# Dependence of the minimum direct gap of Zr3TiO8 (I4/mmm) on pressure

For Zr3TiO8 (I4/mmm), the pressure is sought that gives a minimum direct gap of 3.399 eV, with a tolerance of 0.004 eV. All runs use HSE06 in the unnamed code. Geometries were taken from a prior relaxation with r2SCAN. The protocol allows calculations at 0, 2, 4 and 6 GPa and at no intermediate or further settings.

At 0 GPa the first result is 3.316 eV.

Since the result at the extreme setting was already too low, the search continues on the one remaining side with 4 GPa, which gives 3.370 eV.

On a linear estimate the target lies at about 6.1 GPa. Of the settings available, 6 GPa is nearest. It gives 3.397 eV.

This meets the target of 3.399 eV: at 6 GPa the result is 3.397 eV, after three runs in all.